Which of 16 crystals that contain gallium has a band gap of 0.7 eV, within 0.1 eV? To answer this, LDA calculations are run in GPAW 26.7.0 on one candidate after another. All structures entering these calculations had previously been relaxed with r2SCAN.

The following table gives the mean atomic mass of each candidate, which is known beforehand.

```
candidate,structure,mean atomic mass (u)
GaInTeSe,Ima2,98
GaP,P4_2/mnm,50
AlGa3SbAs3,Pmm2,73
Hf2GaPt,Pmmm,155
Sc3Al3Ga2P8,Cmm2,38
ScGaIn4N6,P3,55
Ga5GeSn2,P3m1,82
Al3GaIn2Sb3As3,Cm,81
Be2AlGaIr4,R-3m,110
AlGa3SbP3,Pmm2,56
AlGa7N8,P3m1,39
GaIr,Pnma,131
GaPO4,Pnma,27
Ga7BAs8,Pm,69
GaInAu2S4,I-42m,88
Al2GaAs2P,Imm2,51
```

Among crystals that contain gallium, earlier results show that those with a higher mean atomic mass mostly have a smaller band gap. This trend guided the choice of candidates.

Starting with GaIr, the calculated band gap is 0.0 eV.

Since the result lies below the target, the next candidate should have a lower mean atomic mass. This is Be2AlGaIr4, with 110 u, and its calculation gives 0.0 eV.

The value falls short of the target, and the search therefore moves to a lower mean atomic mass. For Ga5GeSn2, with a mean atomic mass of 82 u, the result is 0.0 eV.

As this is below the target, the next candidate is AlGa3SbP3, whose mean atomic mass of 56 u is lower. Its calculation yields 0.6 eV.

Since this lies within the tolerance, the crystal in question is the one sought, and the search stops after four runs.